At which biaxial strain in the (001) plane does the minimum optical phonon frequency of MgO2 (Pa-3) reach 208.31 cm⁻¹, within 1.00 cm⁻¹? We answer this with HSE06 calculations in the unnamed code. Calculations are available only at -4.5, -3, -1.5 and 0 %.

Starting from -1.5 %, the calculation gives 223.71 cm⁻¹.

With the result above the target and only one point available, a run at -3 % tests the direction. It returns 217.22 cm⁻¹.

The last two results, joined by a straight line, meet the target at roughly -5.1 %. At -4.5 %, the nearest setting, the calculation yields 208.92 cm⁻¹.

The result is close enough to the target of 208.31 cm⁻¹, so no further runs are needed.